Goal of this search: a lattice parameter a of 2.8397 Å for W3Mo5N8 (P3m1), with a tolerance of 0.0008 Å. The setting varied is pressure. Calculations use r2SCAN in VASP. For this search, the available settings are 0, 2, 4 and 6 GPa. Values in between cannot be calculated.

We start at 0 GPa. The result is 2.8498 Å. Our value is too high. Because pressure usually shortens the lattice parameters, the search moves toward 4 GPa. That run gives 2.8394 Å.

The result matches 2.8397 Å within the tolerance. We stop here. Exactly 2.8397 Å lies at about 3.88 GPa, interpolated between runs.